The task is to find, among 15 point defects in crystals that contain sulfur, one with a change in volume per atom of −2.51 %, to within 0.20 %. Each candidate needs its own r2SCAN+D3(BJ) calculation in VASP 6.6.1. For each candidate we already know the distance to the site's neighbours from previous calculations, as the table shows.

```
candidate   crystal structure                      defect  mean distance to neighbours (Å)
WMo3S8                   Pmm2  Se-doped, cell of 24 atoms                            2.519
HfSnSe2S2                P3m1   I-doped, cell of 24 atoms                            2.952
GaS                  P6_3/mmc                     6.25% C                            1.985
Mo4Se7S                   R3m   I-doped, cell of 24 atoms                            2.807
WSnSeS3                  P3m1  Br-doped, cell of 24 atoms                            2.638
TaSn2SeS5                P3m1  Br-doped, cell of 36 atoms                            2.831
WMo3Se4S4                 R3m   P-doped, cell of 24 atoms                            2.405
Mo2Se3S                  P3m1                    8.33% As                            2.507
W2Mo2Se3S5               P3m1                    16.7% Sb                            2.855
Ga4Se3S                  P3m1                    4.17% Hg                            2.613
In6Te3Se2S               P3m1                    16.7% Cd                            2.769
NbMoSeS3                 P3m1  Br-doped, cell of 24 atoms                            2.622
TiPt3Se7S                  Pm                    7.14% Br                            2.655
Nb2WMoS8                 Pmm2                    12.5% Bi                            2.685
Sn3Se4S2                P-3m1                     12.5% P                            2.590
```

Past results for point defects in crystals that contain sulfur guide the search. In these crystals a larger distance to the site's neighbours mostly means a larger change in volume per atom.

1. For W2Mo2Se3S5 with 16.7% Sb, the first candidate, you obtain 0.92 %.
2. Too high, so you choose P-doped WMo3Se4S4, whose distance to the site's neighbours is smaller at 2.405 Å. The calculation gives −1.88 %.
3. To bring the value down, you take GaS with 6.25% C, with a smaller distance to the site's neighbours (1.985 Å), and obtain −2.45 %.

That matches the target of −2.51 %, and the search ends after three runs.